The aim is to find the biaxial strain in the (0001) plane at which Ta2C (CdI2 type) has a minimum optical phonon frequency of 131.0 cm⁻¹, to within 0.5 cm⁻¹. Calculations use PBEsol in GPAW. We can run the calculation at -2, -1, 0, +1 and +2 %, but not at any other setting.

We start at 0 % and obtain 129.1 cm⁻¹. This is too low, and one run does not show which way to go. A second run at -1 % gives 130.7 cm⁻¹. That meets the target of 131.0 cm⁻¹ within the tolerance. The search ends after two runs.